The biaxial strain in the (111) plane that gives CdTe (zinc blende) a chosen volume per atom

The task is to find the biaxial strain in the (111) plane that brings the volume per atom of CdTe (zinc blende) to 34.033 Å³, within 0.090 Å³. Each run uses Stillinger-Weber in LAMMPS 22 Jul 2025. Runs are possible at -2, -1, 0, +1 and +2 % only.

Starting at +2 %, the calculation gives 34.839 Å³. The current value is too high. It is known that stretching a crystal usually gives it more volume. This points the search to 0 %, and the run there gives 33.981 Å³. With this result inside the tolerance, the search concludes after two runs. Interpolation between the runs places exactly 34.033 Å³ at about +0.12 %.